Candidates are 8 crystals that contain germanium. Want maximum atomic spin moment at 2.86 μB, within 0.20 μB. PBE+U in VASP, one at a time. Volume per atom of the candidates, from earlier calculations:

```
candidate    structure  volume per atom (Å³)
LiCoGe2O6         C2/c                 11.48
BaGdGe            Pnma                 32.36
NaFeGeO4         P2_13                 16.88
Ca3EuNi4Ge3       Cmcm                 20.01
Ca2MnGe2O8        P4bm                 14.24
LiCrGe3O8           Pc                 13.50
NiAg2GeO4           Pc                 14.11
CrCdGeO5          C2/c                 12.25
```

We pick using a trend seen before in crystals that contain germanium. Those with a larger volume per atom mostly have a larger maximum atomic spin moment. The trend is not assumed beyond crystals that contain germanium. First calculation, NiAg2GeO4: 1.79 μB. Too low a result points to a larger volume per atom, and Ca3EuNi4Ge3, at 20.01 Å³, is calculated next, yielding 6.71 μB. Linear estimate: volume per atom near 15.39 Å³. Nearest remaining candidate is Ca2MnGe2O8, at 14.24 Å³. Got 2.86 μB. This crystal is the one we wanted. Search done after three runs.